## A crystal with a wanted minimum optical phonon frequency among crystals of space group C222

We are given 10 crystals of space group C222 and need one with a minimum optical phonon frequency of 105.47 cm⁻¹, to within 5.00 cm⁻¹. Candidates are calculated one by one using PET-MAD-S 1.6 in UPET. Already available for each candidate is its mean atomic mass, as listed here.

| candidate | mean atomic mass (u) |
|---|---|
| NbW2Si6 | 69.9 |
| HfTi2VSi8 | 45.8 |
| TiNb2Si6 | 44.7 |
| In3AsP2 | 80.2 |
| Ta2VSi6 | 64.6 |
| In8CuAg3 | 108.8 |
| Ti2NbGe6 | 69.4 |
| Al8Cu3Ru | 42.3 |
| Ta2NbGe6 | 99.0 |
| V2H | 34.3 |

Earlier results for crystals of space group C222 show that those with a higher mean atomic mass mostly have a lower minimum optical phonon frequency. This guides the choice of the next candidate.

To start, we take In3AsP2, which gives 57.33 cm⁻¹.

To bring the value up, the next candidate has a lower mean atomic mass: Ta2VSi6 (64.6 u). It returns 127.76 cm⁻¹.

Drawing a straight line through the last two points suggests a mean atomic mass of roughly 69.5 u. We take Ti2NbGe6, with 69.4 u, and obtain 106.88 cm⁻¹.

Here we have found the crystal in question, and no further run is needed.